Find the pressure for which the volume per atom of Zn2Hg2TeSe3 (Pm) equals 24.343 Å³, within 0.100 Å³. The calculations use PET-MAD-S 1.6+D3(BJ) and run in UPET. The runs can be done at 0, 2, 4 and 6 GPa. No other settings are possible.

Start with 2 GPa. The calculation returns 25.976 Å³. The value so far is too high. We know that pressure lowers the volume per atom. So the next setting is 4 GPa, on the side this points to. It gives 25.160 Å³. By a linear estimate, the target is reached at about 6.0 GPa. We take 6 GPa, the nearest setting. The run gives 24.407 Å³. The result lies within the tolerance. We are done after three runs.